### The lattice parameter c of MgCdNF (P3m1) versus the pressure, and where it meets the target

At what pressure does MgCdNF (P3m1) get a lattice parameter c of 5.6608 Å, within 0.0070 Å? Calculations with PBEsol in VASP answer that. Keep in mind that calculations could only be done for 0, 1.5, 3 and 6 GPa.

The first run, at 0 GPa, gives 5.7346 Å.

The value so far is too high. Since pressure usually shortens the lattice parameters, the next setting to try is 1.5 GPa, which gave 5.6970 Å.

From a linear estimate through the last two runs, the target should be near 2.9 GPa. The closest available setting, 3 GPa, gives 5.6613 Å.

At 3 GPa, with 5.6613 Å, the target of 5.6608 Å is met. In total it took three runs.